The density across crystals of space group R-3m that contain carbon and the search for a chosen value

Which of 8 crystals of space group R-3m that contain carbon reaches a density of 7.77 g/cm³, within 0.20 g/cm³? To answer this, the density is calculated with r2SCAN+rVV10 in the unnamed code, one candidate after another.

The table below lists the candidates together with their mean atomic mass, which is already known.

| candidate | mean atomic mass (u) |
|---|---|
| V2GaC | 46 |
| C | 12 |
| Ti2CN | 30 |
| Ti2GaC | 44 |
| Hf2GaC | 110 |
| Nb2GaC | 67 |
| ZrTaC2 | 74 |
| CdCN2 | 38 |

Among crystals of space group R-3m that contain carbon, a higher mean atomic mass has mostly gone together with a higher density in earlier results, which provides a guide for the search.

1. The first candidate is V2GaC, and its density is calculated to be 6.45 g/cm³.
2. The result lies below the target, so the next candidate should have a higher mean atomic mass. This is Nb2GaC, whose mean atomic mass is 67 u, and it yields 7.67 g/cm³.

This is accordingly the crystal that the search set out to find.